Among 11 crystals that contain silver, which one comes to a band gap of 0.660 eV, within 0.060 eV? To find out, SCAN calculations are run in VASP, one crystal at a time. These values rest on structures relaxed earlier with PBEsol. The mean atomic mass of each candidate is already known and is listed below.

<table>
<tr><th>candidate</th><th>structure</th><th>mean atomic mass (u)</th></tr>
<tr><td>In3AgSn</td><td>Cm</td><td>114</td></tr>
<tr><td>Cs2AgBiCl6</td><td>Fm-3m</td><td>80</td></tr>
<tr><td>Ag4BrCl3</td><td>P4/mmm</td><td>77</td></tr>
<tr><td>TlAgGe2O6</td><td>R-3</td><td>55</td></tr>
<tr><td>GaAgO2</td><td>P6_3/mmc</td><td>52</td></tr>
<tr><td>InAgGe2O6</td><td>R-3</td><td>46</td></tr>
<tr><td>AgHg2F3</td><td>P-3m1</td><td>94</td></tr>
<tr><td>TaAlAg2</td><td>Pccm</td><td>106</td></tr>
<tr><td>AgAuPt2</td><td>P2/m</td><td>174</td></tr>
<tr><td>TiAlAgPd</td><td>F-43m</td><td>72</td></tr>
<tr><td>In5AgS8</td><td>F-43m</td><td>67</td></tr>
</table>

Among crystals that contain silver, a higher mean atomic mass has mostly gone with a smaller band gap in earlier results. The search uses this to pick candidates. Candidate 1 is GaAgO2. The calculation gives 1.056 eV. Above the target. Next is TiAlAgPd, with a mean atomic mass of 72 u, which is higher. The calculation gives 0.000 eV. A straight line through the last two results puts the target at a mean atomic mass of about 60 u. Of the crystals left, TlAgGe2O6 comes nearest, at 55 u, and gives 0.697 eV. Since this lies within the tolerance, the search ends with this crystal.